# Searching crystals that contain germanium for a given shear modulus

This search looks for a crystal with a shear modulus of 94 GPa, within 3 GPa, among 9 crystals that contain germanium. The shear modulus is calculated with rigid-ion Morse in LAMMPS 22 Jul 2025, one candidate at a time.

Each candidate has a mean nearest-neighbour distance from earlier calculations. These values are collected in the following table.

```
candidate             structure  mean nearest-neighbour distance (Å)
ZrGeO4                   P4/nbm                               1.8421
Li4MgZnSiGeO8                Pm                               1.7801
Ca6GeO8                   Fm-3m                               2.1509
MgSc2GeO6                P2_1/c                               1.9337
BaSi3GeO9                 P-6c2                               1.6980
Ti3GeO8                    C2/m                               1.9238
SrGeO3         cubic perovskite                               2.0725
Li4GeO4                     P-1                               1.8313
Mg3ZnGe4O12                  C2                               1.7774
```

Earlier results cover crystals that contain germanium. They show that a larger mean nearest-neighbour distance mostly comes with a higher shear modulus. The workflow uses this to pick candidates.

The search starts with BaSi3GeO9. The result is 58 GPa.

This result is too low. The next candidate therefore has a larger mean nearest-neighbour distance. It is Li4GeO4, with a mean nearest-neighbour distance of 1.8313 Å. Its result is 33 GPa.

The rule of thumb fails for Li4GeO4, whose result moved away from the target. This shows that the mean nearest-neighbour distance does not explain everything. The search proceeds. Since the value is too low, the next crystal needs a larger mean nearest-neighbour distance. SrGeO3 has a mean nearest-neighbour distance of 2.0725 Å. Its calculated value is 110 GPa.

The result lies above the target. The search moves to a smaller mean nearest-neighbour distance. The next candidate is MgSc2GeO6, with 1.9337 Å. It yields 91 GPa.

Its result matches the target of 94 GPa within the tolerance. This crystal is the one sought.